Among 15 crystals that contain bismuth I want to find one with a formation energy of -1.83 eV/atom, within 0.07 eV/atom. The formation energy is computed with PBE+U in VASP for one candidate after another.

For every candidate the mean atomic mass is known in advance, as the following table shows.

| candidate | structure | mean atomic mass (u) |
|---|---|---|
| NiPbBiO5 | C2/m | 69 |
| Ti3FeBi5O15 | Cm | 62 |
| EuNi2Bi2 | P4/nmm | 137 |
| MnAg5BiO6 | P-31c | 69 |
| Al2Co2Bi2O9 | Pbam | 49 |
| MnBiF6 | Cmme | 47 |
| MnFeBi2O6 | P2_1/c | 62 |
| Mn2InBiO6 | R3 | 53 |
| Ni2Bi3O7 | Cmc2_1 | 71 |
| KMnBiO4 | Pna2_1 | 52 |
| Gd3Hf2AuBi3 | P6_3/mcm | 184 |
| KV2BiO6 | P4mm | 45 |
| Co2BiNO6 | Cmcm | 44 |
| Fe2CoBiO6 | P2_1/c | 48 |
| ScNi2BiO6 | C2 | 47 |

Within crystals that contain bismuth, earlier results point to a trend: the mean atomic mass and the formation energy mostly increase together. I choose the next candidate with this in mind.

I start with MnAg5BiO6, whose formation energy comes out at -0.94 eV/atom.

Too high, then. I move to KV2BiO6, whose mean atomic mass is lower at 45 u, and get -2.25 eV/atom.

From a linear estimate based on the last two results, the target should lie near a mean atomic mass of 53 u. The closest remaining candidate is Mn2InBiO6 (53 u). It gives -1.86 eV/atom.

This is near enough to -1.83 eV/atom, and I take this crystal as the one sought.